Which of 12 crystals that contain zirconium has a mean nearest-neighbour distance of 2.9100 Å, within 0.0400 Å? We compute the mean nearest-neighbour distance one candidate at a time with r2SCAN in VASP.

Candidates and their mean atomic mass, known beforehand:

```
candidate     structure  mean atomic mass (u)
ZrRu2          P6_3/mmc                    98
ZrSnPb2S6            Cm                    82
ZrHg3        Cu3Au type                   173
ZrAu2            I4/mmm                   162
Zr2HfVO8           Amm2                    45
Zr3HfGe2C2         Cmm2                    78
BaSrZr2O6           R3m                    50
Zr3HfSi4Se4        I4mm                    73
ZrHfSnS6           P3m1                    65
ZrGeO4             P2_1                    38
ZrSnTeS3           P2_1                    72
ZrTiO4         P2_12_12                    34
```

Among crystals that contain zirconium, a higher mean atomic mass has mostly gone with a larger mean nearest-neighbour distance in earlier results. The choice follows this.

First up is ZrHg3: 3.1241 Å. Too high. Next is ZrAu2, with the lower mean atomic mass of 162 u, giving 2.9134 Å. The target, 2.9100 Å, is met within tolerance, so the search ends with this crystal after two runs.